Looking for the right change in volume per atom among point defects in crystals that contain nickel

We're looking among 10 point defects in crystals that contain nickel for one with a change in volume per atom of 1.893 %, to within 0.070 %. We work through them one by one, using HISS in the unnamed code. Earlier calculations give us the distance to the site's neighbours for each candidate, listed here:

| candidate | crystal structure | defect | mean distance to neighbours (Å) |
|---|---|---|---|
| Ni2Ge | P6_3/mmc | Fe-doped, cell of 36 atoms | 2.54 |
| NiSi2 | fluorite | Ag-doped, cell of 24 atoms | 2.46 |
| CaAl2Ni3 | P6/mmm | Ba-doped, cell of 36 atoms | 3.25 |
| HfNi2Si2 | I4/mmm | Ge-doped, cell of 45 atoms | 2.30 |
| AlNi | CsCl type | Hf-doped, cell of 32 atoms | 2.70 |
| Ga5Ni | I4/mcm | Mn-doped, cell of 24 atoms | 2.51 |
| Ni4W | I4/m | Au-doped, cell of 30 atoms | 2.59 |
| V3Ni | Pm-3n | Mo-doped, cell of 32 atoms | 2.70 |
| AlGa8Ni6 | R-3 | Ge-doped, cell of 30 atoms | 2.38 |
| Al3Ni2 | P-3m1 | Sn-doped, cell of 30 atoms | 2.73 |

In point defects in crystals that contain nickel, the trend from earlier results is that the change in volume per atom is mostly larger where the distance to the site's neighbours is larger. We'll let that guide the choice.

We start with Fe-doped Ni2Ge, and its change in volume per atom comes out at 0.743 %.

Since the result is below the target, we pick Sn-doped Al3Ni2 with its larger distance to the site's neighbours of 2.73 Å. That gives 1.489 %.

Too low. Next is Ba-doped CaAl2Ni3, whose distance to the site's neighbours is larger at 3.25 Å, and it gives 1.863 %.

That's within the tolerance of the target, so we have found our crystal.